**Finding the biaxial strain in its plane that gives WMoTe4 (single layer) a chosen ionisation energy**

The target is an ionisation energy of 4.68 eV for WMoTe4 (single layer), with a tolerance of 0.01 eV. Runs with RPBE in PySCF 2.15.1 are made at different values of the biaxial strain in its plane until it is met. All calculations start from structures that had been relaxed with PBEsol. Calculations are available only at 0, +0.5, +1 and +2 %.

At +1 %, the first calculation gives 4.72 eV.
The target lies below this value. A second run at 0 % is needed to see which way the value moves. It returns 4.67 eV.
This lies within the tolerance of the target, and the search ends.